Which of 9 crystals that contain bismuth has a volume per atom of 13.505 Å³, within 0.800 Å³? The volume per atom is calculated for one candidate at a time with LDA in VASP 6.6.1.

Each candidate is listed below with its mean atomic mass, which is already known.

```
candidate,structure,mean atomic mass (u)
CuBiSeO,P4/nmm,91.9
LaAl2BiO6,I-42m,49.8
AgBiF4,R-3m,65.5
Sr4BiSb,I4mm,113.5
Sc2AlBi3,P-6m2,124.0
Cd3BiAs2N,P-6m2,101.4
Bi2Sb2Te2Se3S,R3m,118.6
ScFe2BiO6,R3,46.2
ScBiSb2Te6,Pm,126.3
```

The choice is guided by earlier results for crystals that contain bismuth. In these, a higher mean atomic mass mostly comes with a larger volume per atom. Starting with Bi2Sb2Te2Se3S gives 27.634 Å³. The result is above the target. The next candidate should have a lower mean atomic mass. AgBiF4, at 65.5 u, gives 14.531 Å³. Above the target. The search turns to LaAl2BiO6, whose mean atomic mass is 49.8 u, a lower value. Its result is 10.479 Å³. Search closed without a match after three runs. The results so far and the search rule put the wanted mean atomic mass between 49.8 u and 65.5 u. No untried candidate has a mean atomic mass in that interval. The closest result was that of AgBiF4, at 14.531 Å³.